Our goal here is a density of 8.17 g/cm³ for SnPb2O4 (P4_2/mbc), within 0.05 g/cm³. We vary the pressure and calculate each setting with SevenNet-l3i5 in SevenNet. We can only run calculations at 0, 2, 4 and 6 GPa, so those are the settings we have to work with.

Our first try is at 0 GPa, and it comes out at 7.73 g/cm³. Right now we are too low. Here the physics helps: pressure raises the density. That points us to 4 GPa, which gives 8.33 g/cm³. A straight line through the last two runs hits the target at about 2.9 GPa. The nearest setting we can use is 2 GPa, and it gives 8.06 g/cm³. The target of 8.17 g/cm³ falls between the results for 2 GPa and 4 GPa, two neighbouring settings, but neither result lands within the tolerance. The closer one is 2 GPa, at 8.06 g/cm³. If we draw a straight line between the two results, it reaches 8.17 g/cm³ at about 2.8 GPa.